Our goal is a formation energy of −2.38 eV/atom, within 0.10 eV/atom, among 12 crystals that contain tantalum. We run PBEsol in VASP on one candidate at a time. Earlier calculations give the mean nearest-neighbour distance for each of the candidates, as listed below.

\begin{tabular}{lr}
\hline
candidate & mean nearest-neighbour distance (Å) \\
\hline
Ti2TaRu3 (P4/mmm) & 2.6543 \\
TiTaW2 (Pmmm) & 2.7437 \\
TaNb (CsCl type) & 2.8373 \\
TaAlPb2O6 (Fm-3m) & 2.0995 \\
TaAlO4 (Pc) & 1.8701 \\
Ta3Cu2 (I4/mmm) & 2.6646 \\
Ti3TaSi8 (C222) & 2.5255 \\
Ta2NbP3 (P-6) & 2.4196 \\
Ta2TeSe2 (Pm) & 2.6102 \\
TaVCo6 (Cmme) & 2.4447 \\
Ti2TaIrO8 (Pmmm) & 1.9699 \\
NaLiTa2Ge2O10 (C2) & 1.8544 \\
\hline
\end{tabular}

Within crystals that contain tantalum, earlier results link the two properties. Crystals with a larger mean nearest-neighbour distance mostly have a higher formation energy, and we pick the next candidate with this in mind. For Ta3Cu2, the first crystal we try, the result is 0.04 eV/atom. That is too high, so we move to a crystal with a smaller mean nearest-neighbour distance: TaAlO4, at 1.8701 Å. It gives −3.01 eV/atom. A linear estimate from the last two results points to a mean nearest-neighbour distance of roughly 2.0342 Å. The closest candidate left is Ti2TaIrO8, at 1.9699 Å, which gives −2.49 eV/atom. The last two results give a linear estimate of about 1.9910 Å for the mean nearest-neighbour distance. Of the crystals still left, TaAlPb2O6 is closest at 2.0995 Å. Its result is −2.32 eV/atom. TaAlPb2O6 gives −2.32 eV/atom, close enough to −2.38 eV/atom, so we stop here after four runs.